Finding the biaxial strain in the (0001) plane that gives BaSb2O6 (P-31m) a chosen band gap

Using PW91 in SIESTA, we will search for the biaxial strain in the (0001) plane at which the band gap of BaSb2O6 (P-31m) comes to 2.0 eV, allowing a deviation of 0.1 eV. Before you choose, check which settings are available. The calculations exist only for -1.2, 0, +1.2 and +2.4 %.

The first calculation, at -1.2 %, gives 2.6 eV. Because we started at an extreme setting and the result was too high, there is only one direction left to go. Next comes +1.2 %, which gives 2.3 eV. We are moving the right way but have not arrived. A run further on, at +2.4 %, gives 2.0 eV. We are now within the tolerance, which ends the search after three runs.